Among 12 crystals that contain germanium, we look for a minimum direct gap of 4.7 eV. Anything within 0.1 eV will do. The minimum direct gap comes from PW91 calculations in Quantum ESPRESSO 7.5, done for one candidate after another. Before these calculations, each structure was relaxed with PBEsol. We already know the mean atomic mass for every candidate. Here it is:

```
candidate      structure  mean atomic mass (u)
SiGe5               P3m1                 65.21
Si2GeO6             C222                 24.98
MgGeSeS              R3m                 51.99
Ti2Pt2SiGe           R3m                 97.77
MgGeO3               R32                 28.99
Si3Ge2              C2/m                 45.90
SiGe         zinc blende                 50.36
Mg2Ge       antifluorite                 40.41
TiGeO4              Cmmm                 30.75
Si4Ge               R-3m                 36.99
GeSnO4              Cmmm                 42.56
SiGeO4              Cmmm                 27.45
```

Here a rule from crystals that contain germanium helps. As the mean atomic mass goes up, the minimum direct gap mostly goes down in these crystals. We choose accordingly. First up: Mg2Ge. We get a minimum direct gap of 1.1 eV. With the result below the target, the search moved to Si2GeO6, whose mean atomic mass is lower at 24.98 u, and obtained 4.7 eV. This crystal is the one we were looking for.